At which share of N replaced by As does BN (zinc blende) have a mean nearest-neighbour distance of 1.68 Å, within 0.02 Å? We answer this question with LDA calculations in CP2K. The calculations are possible at 0, 25, 50, 75 and 100 % and at no other setting.

The first run, at 0 %, gives 1.55 Å. I start at one end of the range, and the result falls short. This leaves settings on one side only. With 50 %, the value becomes 1.76 Å. The last two runs suggest, by a straight line, that the target lies at about 31 %. We therefore run at 25 %, the closest available choice, and get 1.67 Å. This lies within the tolerance of the target, so the search ends after three runs.